For TeO2 (P4_12_12), the biaxial strain in the (001) plane giving a median optical transition energy of 6.41 eV (within 0.01 eV) is determined by r2SCAN calculations in VASP 6.6.1. Calculations are available only at 0, +1, +2 and +3 %.

We start at 0 % and obtain 6.50 eV.

With the value of the first run too high at the extreme setting, the search can proceed in one direction only. It continues with +2 %, giving 6.41 eV. This satisfies the target within tolerance, and the search ends.